This entry searches 11 crystals that contain silicon for a band gap of 4.673 eV. A deviation of 0.200 eV is accepted. Each candidate is calculated in turn with PBE in GPAW.

The table below lists one value per candidate. That value is the formation energy, taken from earlier calculations.

\begin{tabular}{lrr}
\hline
candidate & structure & formation energy (eV/atom) \\
\hline
Hf2SiGeO8 & I-4m2 & -2.81 \\
IrRuSi4 & R-3m & -0.34 \\
Si2Sn3C3 & Amm2 & 0.83 \\
ZrSiN2O & Cc & -1.76 \\
NiRuSi2 & Pmn2\_1 & -0.57 \\
Si2SnCO8 & P3 & -1.88 \\
GaFe2Ag4Si & R-3m & 0.34 \\
HfSi2Ge2C & P3m1 & 0.19 \\
TiSi2SnO8 & Pmmm & -2.32 \\
Si5GeSn2 & Cmm2 & 0.11 \\
ZrSiO4 & P321 & -2.92 \\
\hline
\end{tabular}

The choice of candidate follows a rule for crystals that contain silicon. In earlier results, a higher formation energy mostly came with a smaller band gap.

First, Si2SnCO8 is calculated. It gives 2.637 eV. A result that is too low calls for a lower formation energy. The candidate Hf2SiGeO8 has −2.81 eV/atom. It yields 4.730 eV. This result meets the target of 4.673 eV. The search ends with this crystal.